Finding the biaxial strain in the (0001) plane that gives CaZn2As2 (P-3m1) the wanted minimum direct gap

For CaZn2As2 (P-3m1), the minimum direct gap should come to 2.32 eV, within 0.02 eV, and the task is to find the biaxial strain in the (0001) plane that does this. Calculations are made with PBE0 in PySCF. The structures used here come from earlier relaxations with PBEsol. The setup allows runs at -3, -2, -1 and 0 %, with no settings in between or beyond these.

At 0 % the result is 1.86 eV.

The starting point was the extreme setting, and the value it produced was too low. Because no setting lies further out, the remaining candidates are all on one side. Running -1 % gives 2.03 eV.

A linear estimate from the last two points puts the target near -2.7 %. I run at -3 %, the closest setting, and get 2.31 eV.

The target of 2.32 eV is now met within the tolerance, so the search ends after three runs.